### Screening crystals that contain gallium for a given minimum direct gap

Target: a minimum direct gap of 3.155 eV, within 0.090 eV. Candidates: 11 crystals that contain gallium. Each is calculated in turn with PBEsol in FLEUR. Before these calculations, all structures had been relaxed with PBE. Known mean atomic mass for each candidate:

```
candidate           mean atomic mass (u)
AlGaSbP (Pmm2)                      62.4
LaGaO3 (P6_3/mmc)                   51.3
LuGaIn2O6 (P-6m2)                   57.0
GaAlP2 (R3m)                        39.7
AlGaSbAs (R3m)                      73.3
LaGa2BiO6 (R32)                     58.3
Al3GaS6 (R3)                        34.3
K2NaGaP2 (Ibam)                     38.8
NbGaPb2O6 (P4/mmm)                  67.3
AlGaCu2O4 (P2/m)                    36.0
ScAl2GaN4 (Pm)                      28.1
```

For crystals that contain gallium, earlier results indicate that the minimum direct gap is mostly smaller where the mean atomic mass is higher. The search uses this to decide which candidate to try.

First candidate: Al3GaS6, with 2.030 eV.

Too low. Next is a crystal with a lower mean atomic mass, ScAl2GaN4 at 28.1 u. Result: 3.184 eV.

This crystal meets the target. Done.